This example searches 10 crystals of space group P3m1 for a Fermi velocity of 2.891 ×10⁵ m/s, within 0.050 ×10⁵ m/s. Using SIESTA 5.4.2 with PW91, we calculate the candidates one by one. Before these calculations, the structures had been relaxed with another method, PBEsol. For each candidate we already know the mean atomic mass, as the following table shows.

```
candidate  mean atomic mass (u)
CoPdPt                    120.1
AlCoPt                     93.7
CoCuPt                    105.9
FeCoPt                    103.3
GaCuO2                     41.3
HfCo2Cu                    90.0
TiCo2Cu                    57.3
CoNiPt                    104.2
TaCo2Cu                    90.6
HfWCN                      97.1
```

Earlier results for crystals of space group P3m1 show that those with a higher mean atomic mass mostly have a higher Fermi velocity, and this guides the choice of candidates.

1. The first candidate is HfCo2Cu, with a Fermi velocity of 2.826 ×10⁵ m/s.
2. Below the target: a higher mean atomic mass is needed, and TaCo2Cu, at 90.6 u, gives 2.879 ×10⁵ m/s.

Since the result lies within the tolerance of the target, this is the crystal we were searching for.